# Finding the biaxial strain in the (0001) plane at which AlBN2 (P3m1) reaches a wanted minimum direct gap

This search targets a minimum direct gap of 7.42 eV (within 0.01 eV) for AlBN2 (P3m1), varying the biaxial strain in the (0001) plane. All runs use PBE0 in PySCF. Before the calculations, the structures were relaxed using PBEsol. Runs can be performed at -0.75, 0, +0.75 and +1.5 %, but not at any intermediate setting.

The first calculation, at 0 %, yields 7.35 eV. That is below the target. A second run, at +1.5 %, gives 7.12 eV and shows the direction. A linear estimate from the last two results points to about -0.46 %, so we run at -0.75 % and obtain 7.42 eV. This lies within the tolerance, which completes the search.